Finding the share of Ga replaced by In at which Ga2S3 (Cc) has the desired volume per atom

The question is at which share of Ga replaced by In the volume per atom of Ga2S3 (Cc) reaches 25.36 Å³, within 0.20 Å³. I answered it with PET-OMat-S+D3(BJ) calculations in UPET 0.3.1. We can run the calculations at 0, 25, 50, 75 and 100 % and at no other setting.

The first run, at 0 %, gives 21.33 Å³. The first result, taken at the outermost setting, was under the target. The search can only move one way from there, so 50 % followed, giving 23.64 Å³. The change was in the right direction but fell short, so I continued to 75 %, which gives 24.76 Å³. Linearly, the last two runs point to about 88 %. The nearest setting is 100 %, and the calculation there gives 25.22 Å³. With this result inside the tolerance, the search is complete after four runs.